Question: at which thickness of a film with (001) faces does the band gap of AgCl (rock salt) reach 1.47 eV, within 0.02 eV? Answered with r2SCAN+rVV10 calculations in VASP. The calculations used structures previously relaxed with r2SCAN. The available settings are 5.4, 10.9, 16.3 and 21.8 Å, and no runs can be made at other values.

The first run, at 21.8 Å, gives 1.42 eV.

With the first run at one end of the range and its value too low, there is only one direction left to search. 16.3 Å comes next and yields 1.46 eV.

This is within the tolerance, so the search ends.